Which of 10 crystals of space group P-1 had a formation energy of -0.52 eV/atom, within 0.02 eV/atom? To find out, we calculated the formation energy of one candidate at a time, using PET-OMAD-S in UPET.

For every candidate, the mean atomic mass was known in advance. It is given in the table below.

\begin{tabular}{lr}
\hline
candidate & mean atomic mass (u) \\
\hline
RuP4 & 45 \\
ZrHfPb4 & 183 \\
Hf4ZnAl2Ga4Ag & 102 \\
Tl2SnSe3 & 127 \\
WSnTe2Se2 & 119 \\
W3Mo & 162 \\
RuSb4 & 118 \\
Tl2SiSe3 & 112 \\
Pd2PtSnTe4 & 130 \\
RuAs4 & 80 \\
\hline
\end{tabular}

We used a trend seen in earlier results for crystals of space group P-1: those with a higher mean atomic mass mostly had a higher formation energy. This guided which candidate we picked. As the first candidate we took WSnTe2Se2. The result was -0.13 eV/atom. The result was above the target. We therefore picked RuP4, with a lower mean atomic mass of 45 u, and got -0.52 eV/atom. This was the crystal we had been looking for, so the search stopped here.